Matching a target maximum zone-centre phonon frequency without LO shift within a set of crystals that contain oxygen

The question is which of 13 crystals that contain oxygen has a maximum zone-centre phonon frequency without LO shift of 1024 cm⁻¹, within 20 cm⁻¹. The maximum zone-centre phonon frequency without LO shift is calculated for one candidate at a time with SevenNet-l3i5+D3(BJ) in SevenNet. Earlier calculations give the mean nearest-neighbour distance for every candidate, listed below.

```
candidate,mean nearest-neighbour distance (Å)
Sc2AlGaO6 (Cm),1.94
MgHf2ZnO6 (Pmc2_1),2.03
Ba2SrTi3O9 (Pmm2),2.09
Sb2Te2O (C2/m),2.53
Cd4SiSnO8 (P2/m),2.05
SrCaHf2O6 (Imm2),2.14
Zr3Hf2O10 (R-3m),2.19
TiZn2SnO6 (R3),1.97
SiGeSn2O8 (I-4),1.79
Mg2HfTiO6 (Pmm2),1.93
GeCO4 (F-43m),1.43
BaCaSO (R3m),2.70
CaZrO3 (P3m1),2.16
```

For crystals that contain oxygen, earlier results show that those with a larger mean nearest-neighbour distance mostly have a lower maximum zone-centre phonon frequency without LO shift. That helps decide which candidate to try next.

The first candidate is Sb2Te2O, with a maximum zone-centre phonon frequency without LO shift of 520 cm⁻¹. That is too low, so the next candidate should have a smaller mean nearest-neighbour distance: SiGeSn2O8, with 1.79 Å. It gives 844 cm⁻¹. Too low, so the next choice is GeCO4, whose mean nearest-neighbour distance is smaller at 1.43 Å. The result is 1181 cm⁻¹. So the search stops here without a hit. From what we have computed and the rule we followed, the mean nearest-neighbour distance of the wanted crystal should lie between 1.43 Å and 1.79 Å. None of the remaining untried candidates lies there, and the nearest value we found was 1181 cm⁻¹, for GeCO4.